### The search for a given electron affinity among films that contain silver

This section searches 9 films that contain silver for one whose electron affinity equals 2.594 eV, allowing a deviation of 0.070 eV. Each candidate is calculated separately in the unnamed plane-wave code with PBEsol. The mean nearest-neighbour distance of each candidate is known from earlier calculations and is listed in the following table.

| candidate | crystal structure | film | mean nearest-neighbour distance (Å) |
|---|---|---|---|
| Ag2O(111) | Pn-3m | 13.6 Å | 2.04 |
| KAgSb2S4(100) | C2 | 6.8 Å | 2.52 |
| TlAgTe(010) | Pnma | 4.8 Å | 2.85 |
| Ag2HgGeSe4(100) | I-42m | 11.8 Å | 2.44 |
| Ag2GeTeS2(100) | Imm2 | 4.1 Å | 2.31 |
| Na2In3AgS6(010) | C2/m | 5.7 Å | 2.55 |
| KAg2AsO4(100) | I-42m | 14.7 Å | 1.97 |
| KAgTe(100) | P4/nmm | 7.1 Å | 2.95 |
| BaAgSeF(100) | P4/nmm | 4.3 Å | 2.56 |

Among films that contain silver, a larger mean nearest-neighbour distance has generally been found to accompany a smaller electron affinity in earlier results. The selection of candidates is guided accordingly.

1. As the first candidate, TlAgTe(010) is calculated, yielding an electron affinity of 3.592 eV.
2. To lower the result, a candidate with a larger mean nearest-neighbour distance is selected, namely KAgTe(100) (2.95 Å). It yields 2.599 eV.

As this value is within the tolerance of the target, the search is concluded, and this crystal is the one sought.